Sought: the pressure that brings the Grüneisen parameter of InN (wurtzite) to 0.64, within 0.01. Each run uses PBEsol in VASP. Runs are restricted to 0, 1.5, 3 and 6 GPa, and the search is confined to these settings.

A first run at 6 GPa yields 0.57. Since the first run already used an end setting and fell short, the remaining candidates all lie on one side of it. Of these, 3 GPa was tried next and gave 0.65. Since the result is within the tolerance, the search ends. Exactly 0.64 would fall near 3.38 GPa, interpolated from the runs.